We search 14 films with (001) faces that contain oxygen for an ionisation energy of 7.7 eV, allowing a tolerance of 0.1 eV. Each candidate is treated individually with GPAW at the HSE06@PBE level. Structural relaxation preceded the present calculations and was carried out with PBEsol. Earlier calculations provide the band gap for every candidate, as summarised in the following table.

| candidate | crystal structure | film | band gap (eV) |
|---|---|---|---|
| BeO(001) | P4_2/mnm | 12.1 Å | 7.1 |
| BaSrPdO3(001) | – | 13 Å, Ba at the surface | 1.9 |
| LiAlO2(001) | P4_12_12 | 6.3 Å | 5.5 |
| BaLa2ZrO6(001) | P2_1/c | 6.0 Å | 4.2 |
| HfGeO4(001) | I4_1/a | 7.8 Å | 5.6 |
| HfO2(001) | P2_1/c | 10.3 Å | 5.6 |
| ZrSiO4(001) | I4_1/a | 10.5 Å | 6.3 |
| AlGaO3(001) | C2/m | 11.1 Å | 3.7 |
| Al2SiO5(001) | Cmcm | 4.5 Å | 4.5 |
| ZrO2(001) | P4_2/mnm | 6.5 Å | 5.9 |
| SrCO3(001) | Pnma | 16.8 Å | 5.2 |
| SrZnO2(001) | Pnma | 16.9 Å | 3.7 |
| AgAsO2(001) | C2 | 6.3 Å | 3.5 |
| MgZn2O3(001) | Immm | 18.0 Å | 2.6 |

Among films with (001) faces that contain oxygen, previous calculations indicate that a larger band gap generally accompanies a higher ionisation energy, and the selection is made accordingly. The first candidate is HfGeO4(001), with a calculated ionisation energy of 8.8 eV. With the result too high, Al2SiO5(001) is selected for its smaller band gap (4.5 eV). Its calculated value is 6.6 eV. A straight line through the last two results places the target at a band gap of about 5.0 eV. Among the remaining candidates, SrCO3(001) (5.2 eV) comes closest and gives 5.9 eV. For SrCO3(001), the value departed from the target against expectation, so the band gap alone does not determine the outcome. The search proceeds nonetheless. With the result too low, LiAlO2(001) is selected for its larger band gap (5.5 eV). Its calculated value is 7.7 eV. Its result meets the target of 7.7 eV, so this is the crystal that was looked for.